# The band gap of Sn2PbO3 (P4/nmm) as a function of strain along [001] under uniaxial stress

Using LDA in GPAW 26.7.0, I searched for the strain along [001] under uniaxial stress that brings the band gap of Sn2PbO3 (P4/nmm) to 0.359 eV, within 0.005 eV. I took the crystal structures as relaxed with rev-vdW-DF2 and did not relax them again. The available settings are -1.5, -0.75, 0, +0.75 and +1.5 %. No runs are possible between or beyond these values.

I began with a run at 0 % and got 0.411 eV. The value is too high, and one run alone does not show the direction. A second run at +1.5 % gave 0.464 eV. The last two runs put the target at about -1.47 % on a straight line. At -1.5 %, the nearest available setting, I got 0.356 eV. Since this lies within the tolerance, no further runs were needed. The search took three runs in total.

For reference, here are all of these runs in the order they were carried out.

```
strain (%),band gap (eV)
0,0.411
1.5,0.464
-1.5,0.356
```